To find which of 13 crystals that contain aluminium reaches a band gap of 1.11 eV within 0.10 eV, the candidates are calculated one after another with SIESTA 5.4.2 at the vdW-DF-cx level. The geometries entering these calculations stem from an earlier relaxation with r2SCAN. For all candidates the mean atomic mass is available in advance, as the following table shows.

```
candidate	structure	mean atomic mass (u)
LiZr2AlO6	Pmm2	31.24
Al5InN6	Cm	27.81
LuAl2CNO	R-3m	45.16
Nb3AlCu2	P4/mmm	72.13
Sc3AlCu2	P4/mmm	48.16
Sc4AlGaN6	C2/m	30.05
Al2In2BN5	I-4m2	36.44
TiNbAl3IrRu4	Amm2	81.82
Al4RhRu3	P4/mmm	64.26
Al3CoNiCu	Amm2	43.69
Al3In3P2N4	P3m1	45.28
AlF3	ReO3 type	20.99
Sc3Al2InN6	Cm	32.31
```

For crystals that contain aluminium, earlier results show that the mean atomic mass and the band gap mostly move in opposite directions, with a higher mean atomic mass usually coinciding with a smaller band gap, and the search made use of this. The first candidate is AlF3, whose band gap comes out as 7.76 eV. As the result exceeds the target, the search turns to a crystal with a higher mean atomic mass, namely Nb3AlCu2 (72.13 u), and obtains 0.00 eV. The linear estimate points to a mean atomic mass of about 64.81 u, and among the crystals still available Al4RhRu3, at 64.26 u, lies closest. It gives 0.00 eV. Too low a result leads next to Sc3AlCu2, whose mean atomic mass of 48.16 u is lower, and the calculation gives 0.00 eV. As the result falls short of the target, the search turns to a crystal with a lower mean atomic mass, namely Al2In2BN5 (36.44 u), and obtains 1.18 eV. As this result meets the target within the tolerance, this crystal is the one being looked for, and the search was complete after five runs.